Screening crystals of 5 elements by effective electron mass

From 11 crystals of 5 elements, find one with an effective electron mass of 0.58 mₑ, to within 0.02 mₑ. Candidates are calculated singly with r2SCAN in VASP. Given data: the band gap of every candidate, taken from earlier calculations.

```
candidate             band gap (eV)
Cs2K3NaTeO2 (P-4m2)           0.403
MgCdSi4Sn2O12 (C2)            3.724
CsRbSnI5F (Imm2)              0.997
NaSrCO3F (P-6m2)              4.156
ScAl2Ga2InN6 (Cm)             2.447
GaInH6N2F6 (Cm)               5.586
Ba4Zr2HfTiO12 (I4mm)          3.134
MgAl2In2CdS8 (Imm2)           2.253
Ca2Ag3AuSi2S8 (P2)            1.518
Al5InSbAs3P2 (Cm)             1.141
AlGaIn3As3P2 (Cm)             0.873
```

Since earlier results for crystals of 5 elements mostly pair a larger band gap with a larger effective electron mass, this trend directs the search.

Starting with MgCdSi4Sn2O12, the result is 0.82 mₑ.

Above the target: a smaller band gap is needed, and Ca2Ag3AuSi2S8, at 1.518 eV, gives 0.57 mₑ.

That matches the target of 0.58 mₑ, and the search stops after two runs.